At which thickness of a film with (11-20) faces does the ionisation energy of AlInSbAs (P3m1) reach 5.04 eV, within 0.01 eV? This is answered by calculations with PBE in the unnamed code. Calculations are available only at the following settings: 6.5, 8.6, 10.8 and 13 Å.

The search starts at 6.5 Å. The result there is 5.08 eV. An extreme setting was used first, and the value it produced is above the target. Because no setting lies further out, the search proceeds inward to 10.8 Å, which gives 4.96 eV. The results at 6.5 Å and 10.8 Å bracket the target. A run at 8.6 Å, between them, gives 5.04 eV. The result lies within the tolerance of the target value, and the search stops after three runs.